Which of these 11 crystals of space group Cm has a mean nearest-neighbour distance of 3.22 Å, within 0.02 Å? I calculated the mean nearest-neighbour distance one candidate at a time with optB88-vdW in CP2K 2026.2.

Here is the known mean atomic mass for every candidate:

| candidate | mean atomic mass (u) |
|---|---|
| Zn3CdSeS3 | 60.46 |
| AlIn2Sb2P | 88.52 |
| GeSn2C | 80.52 |
| TiSn2Se3S3 | 68.71 |
| AlGa4SbAs4 | 72.73 |
| Au3AsSeS2 | 115.56 |
| Si3Ge5 | 55.93 |
| Cs4Bi3Cl3 | 126.49 |
| ZrMoS4 | 52.57 |
| Sc2GaIn3N6 | 49.01 |
| ZrSiGeN4 | 35.42 |

Guide for the choice: in earlier results for crystals of space group Cm, those with a higher mean atomic mass mostly also have a larger mean nearest-neighbour distance.

1. ZrSiGeN4 goes first and comes out at 1.85 Å.
2. Too low. Going to a higher mean atomic mass, I picked Cs4Bi3Cl3 (126.49 u), which gives 3.23 Å.

That matches the target of 3.22 Å, and the search is done after two runs.